The target was a defect formation energy of 3.7 eV, within 0.3 eV. The candidates were 12 aluminium vacancies. I calculated one at a time, with PET-OMat-S in UPET 0.3.1. These are the outward shifts of the neighbours from earlier calculations, one per candidate.

| candidate | crystal structure | defect | mean outward shift of neighbours (Å) |
|---|---|---|---|
| AlGaInN3 | P3m1 | Al vacancy (site 2 of 2), cell of 35 atoms | 0.4 |
| Al3InN4 | Cm | Al vacancy (site 2 of 3), cell of 31 atoms | 0.3 |
| TiNbAl12W2 | Pmmm | Al vacancy (site 1 of 6), cell of 31 atoms | 0.0 |
| Al2GaAs3 | Imm2 | Al vacancy, cell of 29 atoms | −0.2 |
| Al2SbAs | P-4m2 | Al vacancy (next to 2 As and 2 Sb), cell of 31 atoms | −0.2 |
| AlCu3 | P4/mmm | Al vacancy, cell of 31 atoms | 0.0 |
| CeAl2 | cubic Laves | Al vacancy, cell of 23 atoms | 0.0 |
| GaAl3N4 | P3m1 | Al vacancy (site 1 of 3), cell of 31 atoms | 0.2 |
| GaAlAs2 | R3m | Al vacancy (site 1 of 2), cell of 31 atoms | −0.1 |
| ScAl5N6 | R3 | Al vacancy (site 2 of 3), cell of 23 atoms | 0.3 |
| Nb2Al | P6_3/mmc | Al vacancy, cell of 35 atoms | −0.2 |
| Al2GaInN4 | I-4 | Al vacancy (site 1 of 2), cell of 31 atoms | 0.3 |

Earlier results for aluminium vacancies show that those with a larger outward shift of the neighbours mostly have a higher defect formation energy. I used that to pick the next candidate.

The first candidate was the Al vacancy in Al2SbAs. Its defect formation energy came out at 2.9 eV. That falls short. A crystal with a larger outward shift of the neighbours should help, so I ran the Al vacancy in GaAlAs2, whose outward shift of the neighbours is −0.1 Å. It gave 3.5 eV. This one fits, so I stopped here.